Finding a crystal with a set band gap among crystals with the rutile structure

Our task is to find, among 10 crystals with the rutile structure, a crystal whose band gap is 2.27 eV, within 0.20 eV. Each candidate is calculated in turn with HSE03, using VASP 6.6.1. We did not relax the structures with the same method: that step had already been done with PBEsol. The following table gives the mean atomic mass of all candidates, known before the search begins.

```
candidate  mean atomic mass (u)
WO2                          72
MgH2                          9
NiF2                         32
HfO2                         70
MgF2                         21
PbH2                         70
FeF2                         31
CoF2                         32
ZnF2                         34
HgH2                         68
```

Among crystals with the rutile structure, a higher mean atomic mass has mostly gone together with a smaller band gap in earlier results, and this guides our choice.

Starting with ZnF2, we obtain 5.76 eV. The value lies above the target. Moving to a higher mean atomic mass, we calculate HgH2, whose mean atomic mass is 68 u, and get 2.32 eV. This is the crystal we were looking for, and the search ends here after two runs.